To find which of 11 films that contain lanthanum has an ionisation energy of 5.91 eV within 0.10 eV, I calculated the ionisation energy for one candidate at a time with PBE0@PBE in GPAW. Before these calculations, the structures had been relaxed with a different method, PBE. For each candidate, the band gap is known from earlier work. The table lists them.

| candidate | crystal structure | film | band gap (eV) |
|---|---|---|---|
| LaLu2YO6(11-20) | – | 8 Å, Y at the surface | 4.92 |
| LaLuO3(11-20) | P3m1 | 5.6 Å | 4.87 |
| LaNbO4(001) | I4_1/a | 5.9 Å | 7.07 |
| La2O3(0001) | P-3m1 | 6.2 Å | 6.14 |
| LaYO3(11-20) | P3m1 | 5.7 Å | 4.55 |
| La2SO2(11-20) | P-3m1 | 8.1 Å | 4.50 |
| BaLaGaO4(100) | I4mm | 7.9 Å | 4.30 |
| LaNbSi2O8(100) | I-4m2 | 3.5 Å | 4.16 |
| NaLaSeO(11-20) | R3m | 16.0 Å | 3.25 |
| CsLaNF(11-20) | R3m | 3.9 Å | 2.50 |
| LaNO4(110) | I4_1/amd | 5.0 Å | 5.65 |

Among films that contain lanthanum, a larger band gap has mostly gone together with a higher ionisation energy in earlier results, and we can use that to pick candidates. First up is LaLu2YO6(11-20), with an ionisation energy of 6.12 eV. The result is above the target, so I moved to a crystal with a smaller band gap, namely LaLuO3(11-20) (4.87 eV). That gives 5.83 eV. So this crystal is the one, found after two runs.